For CdSe (wurtzite), which share of Cd replaced by Ti gives a lattice parameter c of 7.060 Å? A result within 0.003 Å counts. We find out with r2SCAN in the unnamed plane-wave code. Keep the available settings in mind. They are 0, 5.56, 12.5 and 25 %, and nothing in between.

At 5.56 %, the first run gives 7.075 Å. That is too high. One run does not tell us which way to go, so we try a second setting, 0 %. It gives 7.078 Å. The last change went the wrong way. So we switch sides and run at 12.5 %. The result is 7.058 Å. This is close enough to the target of 7.060 Å, and we stop after three runs.